We seek, among 13 crystals that contain nickel, a crystal whose longitudinal speed of sound equals 5.8 km/s to within 0.1 km/s. Each candidate is computed in turn with PET-OMat-S in UPET.

The table below lists the mean nearest-neighbour distance of each candidate, known from earlier calculations.

```
candidate       structure  mean nearest-neighbour distance (Å)
MnFe2Ni2Pd3          Amm2                                2.570
NiF2             P4_2/mnm                                2.023
NiPdGe               P3m1                                2.448
Co2NiAg              Pmm2                                2.497
CoNi7               Fm-3m                                2.479
MnCo2Ni4Pd          P-4m2                                2.515
YNiIr                Imma                                2.720
Mn2NiCu               R3m                                2.435
InNiSn       half-Heusler                                2.698
Hf3NiSi4               Pm                                2.484
NiCu4Ag3             Pmm2                                2.634
ThNi5              P6/mmm                                2.513
Co6NiAg             P-6m2                                2.483
```

Among crystals that contain nickel, a larger mean nearest-neighbour distance has mostly gone with a lower longitudinal speed of sound in earlier results. The choice of candidates follows this trend.

1. The first candidate, YNiIr, gives a longitudinal speed of sound of 4.6 km/s.
2. Next is Mn2NiCu, whose mean nearest-neighbour distance of 2.435 Å is smaller. Its result is 5.7 km/s.

This crystal is the one sought, and the search ends after two runs.